Among 13 sheets that contain tellurium, one with an electron affinity of 3.634 eV, within 0.050 eV, is sought. Each candidate gets a separate HSE06 calculation in VASP. All calculations use structures previously relaxed with rev-vdW-DF2.

The table lists the band gap for each candidate, taken from earlier calculations.

```
candidate                           form  band gap (eV)
FeTe2C2N2                   single layer            2.3
GeBi2Te4                        2 layers            1.0
Ge2TeSe                     single layer            0.9
Sb2Te2Se                        2 layers            0.5
Pb2TeSe                     single layer            1.3
MoTe2            turned 180°, Te over Te            1.6
ZnBi2Te4                    single layer            1.0
WTe2       turned 180°, Te over a hollow            1.6
GeTe                        single layer            0.5
Sb4Te3Se3                   single layer            1.0
Sn2TeSe                     single layer            0.7
WMoTe4                          3 layers            1.3
PbBi2Te4            parallel, Te over Te            1.3
```

In earlier results for sheets that contain tellurium, those with a larger band gap mostly have a smaller electron affinity. The choice of candidate follows this trend. First calculated is Sb4Te3Se3: 4.465 eV. The value exceeds the target, which points to a larger band gap. MoTe2, with 1.6 eV, gives 3.599 eV. This crystal fits the target, and no further candidates are needed.